The pressure is sought at which the minimum direct gap of AlB3N4 (Imm2) comes to 2.393 eV, to within 0.020 eV. Runs use PBE+D3(BJ) with VASP 6.6.1. Calculations are available only at 0, 1.5, 3 and 6 GPa.

The first run, at 1.5 GPa, gives 2.682 eV.
The value lies above the target, and a probe at 3 GPa follows to find the direction. It returns 2.578 eV.
A straight line through the last two runs reaches the target at about 5.7 GPa. The nearest available setting, 6 GPa, gives 2.386 eV.
With this run the target of 2.393 eV is reached within the tolerance, after three runs in all.